Objective: find the strain along [001] under uniaxial stress at which the transverse strain of NaZn2Ge2 (I4/mmm) reaches -0.424 % within 0.050 %. Each run is a PBE+D3(BJ) calculation in CP2K. Runs are available only at the following settings: -2, -1, +1 and +2 %.

First run: setting +1 %, result -0.229 %. The current result is too high. It is known that a crystal that is stretched in one direction usually shrinks across it. Accordingly, +2 % is chosen next. Result: -0.444 %. This meets the target within the tolerance, which concludes the search. The exact target value of -0.424 % lies at about +1.91 %, according to interpolation between runs.